**Searching among crystals of space group Pm-3m for a wanted Young's modulus**

Which of 12 crystals of space group Pm-3m has a Young's modulus of 150.74 GPa, within 10.00 GPa? To find out, I calculated the Young's modulus for one candidate at a time. I used PBEsol in VASP. The table below lists the mean nearest-neighbour distance of each candidate. These values come from earlier calculations.

| candidate | mean nearest-neighbour distance (Å) |
|---|---|
| Cs4H3F | 3.07 |
| Ti3GaN4 | 2.11 |
| La3PbC | 2.80 |
| K4Cl3F | 3.05 |
| CaCd3O4 | 2.36 |
| Cs3RbCl4 | 3.41 |
| Zr3TiN4 | 2.24 |
| Lu3TiH8 | 1.99 |
| RbK3Br4 | 3.32 |
| Sb | 3.06 |
| Mg3GaAs | 2.69 |
| Ti3InN | 2.25 |

Earlier results for crystals of space group Pm-3m show a trend. Those with a larger mean nearest-neighbour distance mostly have a lower Young's modulus. We use this to guide the choice.

The search begins with Mg3GaAs. Its Young's modulus is 39.84 GPa. The value lies below the target. A crystal with a smaller mean nearest-neighbour distance is therefore next. This is Zr3TiN4, at 2.24 Å. The result is 413.23 GPa. Since the value is too high, the search moves to a larger mean nearest-neighbour distance. The next candidate is CaCd3O4, with 2.36 Å. It gives 153.53 GPa. The target of 150.74 GPa is met within the tolerance. The search over crystals took three runs.